Candidates among crystals of space group I-42m for a required density

A density of 5.071 g/cm³, within 0.100 g/cm³, was sought among 14 crystals of space group I-42m by calculating one candidate at a time with PBEsol in VASP.

The candidates are listed below together with their known mean atomic mass.

| candidate | mean atomic mass (u) |
|---|---|
| GaTlCu2S4 | 66 |
| ZnCu2SiTe4 | 91 |
| MgAg2GeS4 | 55 |
| Ga4SbPN2 | 57 |
| Al4AsP3 | 34 |
| ZnIn2SnP4 | 67 |
| ZnAl2SiAs4 | 56 |
| LaYSc2O6 | 41 |
| AlNi2AgTe4 | 95 |
| CdCu2GeS4 | 55 |
| CaLi2SiO4 | 18 |
| Cs3VO4 | 64 |
| LaTiAl2O6 | 34 |
| CaCu2SiTe4 | 88 |

For crystals of space group I-42m, earlier results indicate that the density is mostly higher where the mean atomic mass is higher. This was taken into account when the candidates were chosen.

The search was begun with Al4AsP3, for which 2.720 g/cm³ was obtained. This result is too low, so a candidate with a higher mean atomic mass was taken next: ZnCu2SiTe4, with a mean atomic mass of 91 u. It gave 5.827 g/cm³. This result is too high, so a candidate with a lower mean atomic mass was taken next: ZnIn2SnP4, with a mean atomic mass of 67 u. It gave 4.684 g/cm³. Too low a result led to the choice of a crystal with a higher mean atomic mass, namely CaCu2SiTe4 (88 u), which yielded 5.092 g/cm³. This crystal was therefore identified as the one sought, after four runs.